Which of 12 crystals of space group Pm that contain oxygen has a density of 5.8 g/cm³, within 0.2 g/cm³? We calculate the density with LDA in SIESTA, one candidate at a time. We already know the mean atomic mass of all candidates, as the following table shows.

| candidate | mean atomic mass (u) |
|---|---|
| Mg2ZnCdS3O | 42.32 |
| Hf2NbWO8 | 63.48 |
| Zr2HfTiO8 | 44.73 |
| Be3CdO4 | 25.43 |
| MgZn2GaInO6 | 39.60 |
| Ta3NbO10 | 56.84 |
| TaV2BiO10 | 46.56 |
| Ti2NbWO8 | 41.71 |
| Li2H2SeO | 18.48 |
| ZrSi4Sn3S2O14 | 35.33 |
| Mg2ZnCdO4 | 36.30 |
| HfTiNbWO8 | 52.59 |

Earlier results show that, for crystals of space group Pm that contain oxygen, the density is mostly higher where the mean atomic mass is higher. This is the rule we use to pick candidates.

Starting with Ta3NbO10, we find a density of 7.0 g/cm³. The result is above the target. We therefore move to a lower mean atomic mass and try TaV2BiO10 (46.56 u), which gives 5.8 g/cm³. So this crystal is the one we were searching for, and we can stop here.